### Dependence of the density of CsOs2O6 (Fd-3m) on strain along [001] under uniaxial stress

The aim is to find the strain along [001] under uniaxial stress for which CsOs2O6 (Fd-3m) has a density of 7.392 g/cm³, to within 0.004 g/cm³. Calculations with SevenNet-0, carried out in SevenNet 0.13.0, serve this purpose. The set of permitted settings comprises 0, +1, +2 and +3 % and nothing beyond these.

A first calculation is carried out at 0 % and returns 7.450 g/cm³.

It is known that stretching a crystal usually lowers its density. As the value at this stage is too high, the search proceeds to +2 %, which gives 7.393 g/cm³. With this result the target of 7.392 g/cm³ is met within the tolerance, and the search is complete.